I sought the biaxial strain in the (110) plane at which the mean nearest-neighbour distance of InP (zinc blende) reaches 2.529 Å within 0.002 Å, using LDA+SOC calculations in the unnamed plane-wave code. Calculations can be carried out only at the following settings: -2, -1, 0, +1 and +2 %.

The first run, at 0 %, gave 2.522 Å. It is known that stretching a crystal usually moves its atoms apart. As my value so far was too low, I moved to +2 %, where the calculation gave 2.535 Å. From a linear estimate through the last two points, the target should lie at roughly +1.1 %. I chose +1 % as the nearest available setting, which gave 2.529 Å. With this value inside the tolerance, I stopped the search after three runs in total.